The question is at which biaxial strain in the (001) plane the volume per atom of Pd3Sn (Cu3Au type) reaches 15.681 Å³, to within 0.020 Å³. Calculations with VASP 6.6.1 at the r2SCAN level are used to answer it. Calculations are, however, available only at -3, -2, -1 and 0 %, so the answer must be drawn from these settings alone.

At -1 %, the calculation yields 15.962 Å³. -3 % is the setting taken next. The reasoning is straightforward: the value is at present too high, and stretching a crystal usually gives it more volume. At -3 % the calculation gives 15.668 Å³. The result lies within the tolerance, so no further runs are needed. Interpolation indicates that exactly 15.681 Å³ lies at about -2.91 %.